**Tuning the Fermi velocity of HfTiN2 (P4/mmm) through the biaxial strain in the (100) plane**

At which biaxial strain in the (100) plane does the Fermi velocity of HfTiN2 (P4/mmm) reach 7.44 ×10⁵ m/s, within 0.02 ×10⁵ m/s? We answer this with a series of PBE calculations in VASP. The crystal structures used here had been relaxed beforehand with a different method, PBEsol. Runs were possible at -1, -0.5, 0, +0.5 and +1 % and at no other settings, which limits the question to these points.

Starting at +1 %, the calculation returns 7.35 ×10⁵ m/s. With the first run at a limit of the range and its value too low, the search could move in one direction only. It turned next to +0.5 %, and the result was 7.45 ×10⁵ m/s. The value is therefore acceptable, and the search concludes after two runs in total. By interpolation between the runs, the setting for exactly 7.44 ×10⁵ m/s is about +0.550 %.